**Matching a required lattice parameter c within a set of crystals of space group R3m that contain nitrogen**

Which of 11 crystals of space group R3m that contain nitrogen has a lattice parameter c of 15.606 Å, within 0.040 Å? The lattice parameter c is calculated with PBE+D3 in GPAW 26.7.0, one candidate at a time.

The mean atomic mass of each candidate is already known:

| candidate | mean atomic mass (u) |
|---|---|
| GaInN2 | 53.14 |
| CdSiN2 | 42.13 |
| InBPN | 42.65 |
| MgSnN2 | 42.76 |
| ZnGeN2 | 41.51 |
| ZnSnN2 | 53.03 |
| ZnSiN2 | 30.37 |
| MgGeN2 | 31.24 |
| MgSiN2 | 20.10 |
| AlBPN | 20.69 |
| GaBPN | 31.38 |

In earlier results for crystals of space group R3m that contain nitrogen, a larger lattice parameter c was mostly found together with a higher mean atomic mass. This steers the choice. Began with GaInN2 and got 16.688 Å. Since the last result is too high, tried ZnSiN2 (a lower mean atomic mass, 30.37 u) and got 15.602 Å. Match found: this is the crystal that was looked for. Search closed.